This section determines the biaxial strain in the (001) plane at which the volume per atom of LaAlO3 (cubic perovskite) equals 10.987 Å³ to within 0.020 Å³, using MACE-MPA-0+D3(BJ) calculations in MACE. The available runs are restricted to 0, +0.75, +1.5 and +2.25 %, and no intermediate settings can be computed.

The initial run is made at +2.25 % and yields 11.187 Å³.
The current value is too high. It is known that stretching a crystal usually gives it more volume. The search therefore moves to +1.5 %, which yields 11.083 Å³.
A linear estimate from the last two runs gives about +0.81 %. Since +0.75 % is the nearest available setting, it is used next, yielding 10.981 Å³.
Since this is within the tolerance, the search terminates here, having required three runs.

For reference, the runs described above are tabulated below in the sequence in which they were carried out.

| strain (%) | volume per atom (Å³) |
|---|---|
| 2.25 | 11.187 |
| 1.5 | 11.083 |
| 0.75 | 10.981 |